We look for the strain along [111] under uniaxial stress that brings the band gap of ZnTe (zinc blende) to 2.07 eV, with a tolerance of 0.01 eV. The calculations use HSE06@PBE as implemented in GPAW. All calculations start from structures that had already been relaxed with PBEsol. Runs are only possible at the following settings: 0, +1, +2 and +3 %.

A first calculation at 0 % yields 2.21 eV.
With the first run already at an end of the range and its value too high, there was just one direction left to go. Moving that way to +1 % gave 2.15 eV.
From a linear estimate based on the last two runs, the target lies at about +2.3 %. Running at +2 %, the nearest available setting, yields 2.07 eV.
At +2 % the result of 2.07 eV is close enough to 2.07 eV, so we stop here after three runs.

For reference, every run described above is collected in the following table, in the order it was carried out.

```
strain (%)  band gap (eV)
0                    2.21
1                    2.15
2                    2.07
```